At what biaxial strain in the (0001) plane does the volume per atom of Al4In2PN5 (P3m1) reach 13.412 Å³, within 0.020 Å³? We answer this with calculations using PET-MAD-S 1.6 in UPET 0.3.1. Only the following settings are available for runs: -1, -0.5, 0, +0.5 and +1 %.

The run at -0.5 % comes first and gives 13.334 Å³.

The value so far is too low. Since stretching a crystal usually gives it more volume, the next setting should be +0.5 %. The run at +0.5 % gives 13.514 Å³.

From a straight line through the last two points we estimate -0.07 %. The closest setting available is 0 %, giving 13.424 Å³.

This result is close enough to the target of 13.412 Å³, and we stop here after three runs.